Calculations with PBEsol in VASP are used to find at which pressure the density of WMoO6 (P4/mmm) comes to 5.80 g/cm³, within 0.01 g/cm³. Runs are possible only at 0, 2.5, 5 and 7.5 GPa.

First run: 0 GPa, giving 5.69 g/cm³.

The current result is too low. It is known that pressure raises the density. This points to 5 GPa, which gives 5.81 g/cm³.

This is within the tolerance, so the search ends.